To find the strain along [010] under uniaxial stress that brings the density of states near the Fermi level of ScNbFe2Mo2 (Imm2) to 1.015 states/eV per atom within 0.005 states/eV per atom, a series of PBE calculations was run in FLEUR MaX-R8.1. The crystal structures had previously been relaxed with PBEsol. Calculations are, however, available only at -1, -0.5, 0, +0.5 and +1 %, so the answer must be drawn from these settings alone.

Starting at +0.5 %, one obtains 1.036 states/eV per atom. As the value is above the target and the direction is not yet known, a second point is taken at +1 %, giving 1.016 states/eV per atom. With the target met to within the tolerance, nothing further is required.